**Screening of crystals that contain indium for effective electron mass**

Which of 11 crystals that contain indium has an effective electron mass of 0.322 mₑ, within 0.010 mₑ? To answer this, the effective electron mass is calculated for one candidate at a time with PBEsol in VASP.

Known from earlier calculations, the band gap of the candidates is as follows.

| candidate | band gap (eV) |
|---|---|
| AlGaInAs2P (Pm) | 0.6 |
| ScAl3In2N6 (P3m1) | 0.8 |
| YSc2InO6 (Cm) | 3.2 |
| ScGaIn4N6 (P3) | 0.9 |
| Al2In3BSb3P3 (P31m) | 0.3 |
| ScIn3O6 (P-3m1) | 1.2 |
| Y2GaInN4 (P2/m) | 1.6 |
| Sc2GaIn3N6 (C2/m) | 1.6 |
| Ba3In2O5F2 (I4/mmm) | 1.8 |
| ScInN2 (Imma) | 0.7 |
| In4CdP4Se (R3m) | 0.4 |

Guided by earlier results for crystals that contain indium, in which a larger band gap mostly came with a larger effective electron mass, the search picks its candidates accordingly. The search starts with ScGaIn4N6, whose effective electron mass is found to be 0.150 mₑ. Since the result falls short of the target, the next candidate is Ba3In2O5F2, with a larger band gap of 1.8 eV. Its result is 0.328 mₑ. In total two runs were needed to find the crystal that was looked for.